**The density across crystals that contain tin: a search for a set value**

Among 10 crystals that contain tin, one with a density of 8.543 g/cm³ to within 0.050 g/cm³ is sought. Candidates are calculated one after another, using PBE+D3(BJ) in the unnamed code. The table below gives the known mean atomic mass of every candidate.

| candidate | structure | mean atomic mass (u) |
|---|---|---|
| Pt3SnSe7S | P3m1 | 107.4 |
| HfSn2Se2S4 | P3m1 | 78.0 |
| ZrSn2Se2S4 | P3m1 | 68.3 |
| Hf3SnSe2S6 | C2/m | 83.7 |
| Sn2SeS3 | P3m1 | 68.8 |
| GeSnSe2S2 | P2_1/m | 68.9 |
| TiSn2Se2S4 | P3m1 | 63.5 |
| TiNbSnS6 | Cm | 50.2 |
| Sn3Se2S4 | P-3m1 | 71.4 |
| Sn2Se3S | P-6m2 | 84.4 |

Within crystals that contain tin, earlier results associate a higher mean atomic mass mostly with a higher density, which guides the choice.

The first calculation, for Sn2Se3S, gives 5.959 g/cm³.

The result is too low. The next candidate therefore has a higher mean atomic mass: Pt3SnSe7S, at 107.4 u, which gives 8.540 g/cm³.

This meets the target within the tolerance, and the crystal sought is thus identified.